Selection of crystals that contain indium by bulk modulus

To find which of 10 crystals that contain indium came to a bulk modulus of 75 GPa, within 6 GPa, candidates were calculated singly in SevenNet with SevenNet-0. The mean nearest-neighbour distance of each candidate, known from earlier calculations, was as follows.

| candidate | structure | mean nearest-neighbour distance (Å) |
|---|---|---|
| In3As2P | C222_1 | 2.61 |
| Al3Ga3In2N8 | Cm | 1.95 |
| CaIn2SbP | P6_3mc | 2.83 |
| AlGaInN3 | Cc | 1.96 |
| In4N3F3 | C2 | 2.18 |
| Al3Ga4InN8 | Cm | 1.94 |
| Sc9InSn2B3 | P-3m1 | 2.52 |
| YSc2AlInN5 | C2/m | 2.19 |
| In6BiSbAs2P2 | C2 | 2.68 |
| InNiCuSb | P2_1 | 2.60 |

Earlier results for crystals that contain indium showed that those with a larger mean nearest-neighbour distance mostly had a lower bulk modulus, and this guided the choice of candidates. First, In4N3F3 was taken, giving a bulk modulus of 106 GPa. The value lay above the target, so YSc2AlInN5, with a larger mean nearest-neighbour distance (2.19 Å), followed. It gave 186 GPa. Against expectation, YSc2AlInN5 moved the result away from the target, showing that the mean nearest-neighbour distance did not settle the matter. Since the value exceeded the target, the next candidate was CaIn2SbP, with a larger mean nearest-neighbour distance of 2.83 Å. Its result was 39 GPa. A straight line through the last two results put the target at a mean nearest-neighbour distance of about 2.67 Å. Of the remaining candidates, In6BiSbAs2P2 came nearest, at 2.68 Å, and it gave 41 GPa. A candidate with a smaller mean nearest-neighbour distance was needed because the result was too low. Sc9InSn2B3, with 2.52 Å, gave 78 GPa. This crystal matched the target of 75 GPa, and the search was ended after five runs.